Which of 12 crystals that contain tin has a density of 9.814 g/cm³, within 0.200 g/cm³? To answer this, we calculated the density of the candidates one at a time, with PBEsol in the unnamed plane-wave code.

For each candidate we already had the mean atomic mass, as shown in the following table.

| candidate | mean atomic mass (u) |
|---|---|
| Fe2SnPbO6 (P4/mmm) | 53 |
| Ge5SnN8 (Pm) | 42 |
| CoAuSn8 (C222) | 121 |
| Ge2SnN4 (R3m) | 46 |
| Ge7SnC4 (Cm) | 56 |
| Ga2SnPbAs2P2 (Cm) | 85 |
| KSnSb (P6_3mc) | 93 |
| AuSn3 (Cu3Au type) | 138 |
| Ge3Sn (P6_3mc) | 84 |
| Hf2SnPb3O9 (P4/mmm) | 83 |
| Sc2Al2SnC2 (R3m) | 41 |
| CuPd2Sn (P4/mmm) | 99 |

Since earlier work on crystals that contain tin found that a higher mean atomic mass usually accompanies a higher density, the candidates were chosen with this in mind.

1. A first calculation, for Ga2SnPbAs2P2, yielded a density of 6.563 g/cm³.
2. With the value below the target, we moved to AuSn3, whose mean atomic mass of 138 u is higher, and found 9.697 g/cm³.

With this result the sought crystal had been found, and no further candidates were examined.